The question was which of these 10 crystals of space group Imm2 has a band gap of 1.68 eV, give or take 0.05 eV. I ran the candidates one by one with G0W0@PBE in VASP. I didn't relax the structures with the method used here. They had been relaxed with PBE beforehand.

These are the known mean atomic masses of the candidates:

| candidate | mean atomic mass (u) |
|---|---|
| AlGaInP3 | 51 |
| Al3Sb2As | 67 |
| AlGa2As2P | 58 |
| MgZnCdO3 | 42 |
| LaYAl2O6 | 38 |
| AlGaInAs3 | 73 |
| AlGaInN3 | 42 |
| Zr2HfNi3Sn3 | 99 |
| AlGa2P2N | 40 |
| YAlGaN3 | 38 |

I chose by mean atomic mass. In earlier results for crystals of space group Imm2, crystals with a higher mean atomic mass mostly have a smaller band gap.

The first run was for AlGaInAs3. It gave a band gap of 0.97 eV. Too low. Next was Al3Sb2As, with a lower mean atomic mass of 67 u. The result was 1.69 eV. That matches 1.68 eV within the tolerance. This is the one. It took two runs.